The aim was to find the biaxial strain in the (001) plane at which the strain normal to the plane of Ba2ZnTeO6 (Fm-3m) reached -1.3 %, within 0.2 %. This was determined by calculations with PBEsol in VASP. The available settings were limited to -2, -1, +1 and +2 %, and no runs were made at other values.

The search began at +2 %, where the calculation gave -2.2 %.

It was known that a crystal that is stretched in a plane usually gets thinner across it. As the value was too low, +1 % was chosen next, and it gave -1.2 %.

This lay within the tolerance, and no further settings were tried.